# Adjusting biaxial strain in the (0001) plane to reach a chosen density in Fe3Co4Ni2Si3 (P-3m1)

This search looks for the biaxial strain in the (0001) plane at which Fe3Co4Ni2Si3 (P-3m1) reaches a density of 7.452 g/cm³, within 0.020 g/cm³. I ran the calculations with MACE-MPA-0 in MACE. Only the settings -2, -1, 0, +1 and +2 % are open to me for calculations.

I began with a run at -2 %, which gave 7.696 g/cm³.

So far the result is too high. It is known that stretching a crystal usually lowers its density. On that basis I continued with 0 %, which gave 7.497 g/cm³.

The last step went the right way but not far enough, so I ran +1 % next. It gave 7.393 g/cm³.

This search stops without a setting that meets the tolerance. The target of 7.452 g/cm³ falls between the results of the adjacent settings 0 % and +1 %, and neither is close enough. The best available is 0 %, which gave 7.497 g/cm³. A linear estimate between them places the target at about +0.4 %.